The question is which of 12 crystals that contain nitrogen has a band gap of 1.946 eV, within 0.200 eV. We calculate the band gap with PBE+D3 in SIESTA, one candidate at a time. From earlier calculations, we already know the volume per atom of each candidate:

```
candidate,structure,volume per atom (Å³)
Li4HN,I4_1/a,9.39
LiZnN,half-Heusler,9.65
AlGaIn2N4,Cm,13.47
Sr2H3NO6,P-62m,11.31
MgSnN2,R3m,14.67
Ga3In2N5,C2,13.33
GaInN2,P3m1,13.92
InAlN2,R3m,13.21
InN,zinc blende,16.24
LiH2N,P-42_1m,6.96
MgSnN2,P3m1,14.61
Si3N4,P6_3/m,10.62
```

Among crystals that contain nitrogen, a larger volume per atom has mostly gone with a smaller band gap in earlier results, so we can use the volume per atom as a guide. We start with LiZnN, and its band gap comes out at 0.716 eV. The value is below the target, so we move to LiH2N, with its smaller volume per atom of 6.96 Å³. It gives 3.954 eV. If we draw a straight line through the last two points, the target sits at a volume per atom near 8.63 Å³. The closest remaining candidate is Li4HN, at 9.39 Å³, which gives 1.855 eV. This result falls within the tolerance, which makes this crystal the one being looked for.